Goal: find the thickness of a film with (001) faces at which the work function of ZrSi2 (Cmcm) reaches 4.301 eV, within 0.004 eV. Calculated with PBE in VASP. The available settings are 3.7, 5.5, 7.4 and 9.2 Å. Nothing in between can be run.

Initial setting 7.4 Å. Got 4.289 eV. Under the target. A second setting is needed, 9.2 Å. Result is 4.300 eV. Close enough to 4.301 eV. Search done after two runs.